Finding a crystal with a chosen effective hole mass among crystals that contain tin

The question here is which of 12 crystals that contain tin has an effective hole mass of 0.596 mₑ, within 0.020 mₑ. The effective hole mass is calculated one candidate at a time with r2SCAN+D3(BJ) in VASP 6.6.1. The crystal structures used here had been relaxed beforehand with PBE+D3(BJ).

The following table lists the minimum direct gap of each candidate, taken from earlier calculations.

| candidate | structure | minimum direct gap (eV) |
|---|---|---|
| SiSnSe2S2 | Pm | 1.0 |
| ZnSn3O4 | Pmm2 | 1.9 |
| CdSn3O4 | P4mm | 1.4 |
| ZnSn3O4 | P4mm | 1.9 |
| GeSnSe3S | Cm | 0.7 |
| SnSeS | P1 | 1.2 |
| SnPb3I8 | P2/m | 2.3 |
| Mg2SnBr6 | C2/m | 3.2 |
| MgSn3O4 | P4mm | 2.1 |
| SnPbSbP | R3m | 1.0 |
| Sn4Se5S3 | Pm | 1.1 |
| SnS2 | CdI2 type | 2.2 |

Among crystals that contain tin, a larger minimum direct gap has mostly gone together with a larger effective hole mass in earlier results. The search uses this as a guide. The first candidate is ZnSn3O4 (P4mm), and its effective hole mass comes out as 0.856 mₑ. The result lies above the target. We therefore move to a smaller minimum direct gap and calculate Sn4Se5S3 (1.1 eV), which yields 0.726 mₑ. This is too high, so a crystal with a smaller minimum direct gap is next: SiSnSe2S2, whose minimum direct gap is 1.0 eV. It gives 0.588 mₑ. This crystal is the one sought, and the search ends with three runs in total.